The question is which share of Be replaced by Si gives Be5Au (F-43m) a distance to the site's neighbours of 2.239 Å, allowing a deviation of 0.004 Å. I answer it with UPET 0.3.1, at the PET-OMat-S level. Calculations can be done at 0, 2.5, 5 and 20 % and at no other settings.

I start at 5 % and obtain 2.226 Å.

Too low. To find the direction I need a second point, and at 2.5 % I obtain 2.225 Å.

I reverse direction and try 20 %, as the last step went the wrong way. It yields 2.240 Å.

This result lies close enough to 2.239 Å, and the search ends after three runs.